The task is to find, among 12 films that contain tin, one with a surface energy of 1.467 J/m² ± 0.020 J/m². The candidates are calculated one after another with MACE-MPA-0+D3(BJ) in MACE 0.3.16.

Earlier calculations have already determined the mean nearest-neighbour distance of each candidate. These values are listed here.

```
candidate,crystal structure,film,mean nearest-neighbour distance (Å)
CdSnO3(11-20),R-3,8.2 Å,2.082
SrSnO3(100),Pnma,11.6 Å,2.131
Sn3N4(10-10),P6_3/m,7.6 Å,2.030
SnO2(100),rutile,9.7 Å,2.052
MgSnO3(11-20),R-3,5.2 Å,2.015
ZnSnO3(10-11),R-3,8.8 Å,2.004
SnSiO4(010),Cmmm,9.8 Å,1.858
La2CdSnO6(001),P2_1/c,12.0 Å,2.148
MgSnO2(100),P4/nmm,4.7 Å,2.015
ZrSnO4(001),I4_1/amd,3.4 Å,1.842
Ge2SnN4(010),P2_1/m,8.0 Å,1.843
SiGe2Sn3C6(010),Cm,10.2 Å,1.970
```

For films that contain tin, earlier results suggest that a larger mean nearest-neighbour distance usually comes with a lower surface energy, so the choice follows that trend.

1. First, SnSiO4(010) is calculated, with a surface energy of 1.574 J/m².
2. The value is too high. Moving to a larger mean nearest-neighbour distance, we calculate SiGe2Sn3C6(010), whose mean nearest-neighbour distance is 1.970 Å, and obtain 1.528 J/m².
3. A straight line through the last two results puts the target at a mean nearest-neighbour distance of about 2.119 Å. Of the remaining candidates, SrSnO3(100) comes nearest (2.131 Å) and gives 1.479 J/m².

This matches the target of 1.467 J/m² within the tolerance. The crystal sought has been found.